We look for a crystal among 11 crystals of two elements with a minimum direct gap of 1.547 eV. A deviation of up to 0.200 eV is accepted. Each candidate is calculated separately with Quantum ESPRESSO at the rSCAN level. Before these calculations, all structures had been relaxed with PBE. Known values of mean atomic mass for the candidates:

| candidate | mean atomic mass (u) |
|---|---|
| La2O3 (P6/mmm) | 65 |
| SrC2 (C2/c) | 37 |
| SiO2 (Pna2_1) | 20 |
| SiO2 (P6_222) | 20 |
| RuSi (P2_13) | 65 |
| Rb2S3 (Cmc2_1) | 53 |
| Cs2S3 (Cmc2_1) | 72 |
| SiO2 (P6_322) | 20 |
| Si3N4 (P6_3/m) | 20 |
| Ta2O5 (Cm) | 63 |
| ZrO2 (P4_2/nmc) | 41 |

Among crystals of two elements, a higher mean atomic mass mostly goes with a smaller minimum direct gap. This comes from earlier results. It helps us pick the next candidate.

Candidate 1 is Si3N4. It gives 5.120 eV. Too high. We move to a higher mean atomic mass and try Rb2S3 (53 u). The result is 1.590 eV. The result is close enough to the target. So this crystal is the one we wanted.